## Fermi velocity of IrRu3 (Imm2) as a function of biaxial strain in the (100) plane

For IrRu3 (Imm2), the biaxial strain in the (100) plane is to be found at which the Fermi velocity equals 5.971 ×10⁵ m/s to within 0.020 ×10⁵ m/s. The question is answered by calculations with PBE, using SIESTA. No settings other than -1.6, -0.8, 0, +0.8 and +1.6 % were considered in the calculations.

A first run is made at 0 %. It gives 5.775 ×10⁵ m/s. The value is too low. Since one run does not show which way to go, a second run is made at +1.6 %. It gives 5.531 ×10⁵ m/s. The last two runs, joined by a straight line, place the target at about -1.29 %. At -1.6 %, the nearest setting available, 5.959 ×10⁵ m/s is obtained. This value lies within the tolerance, so the search was concluded after three runs.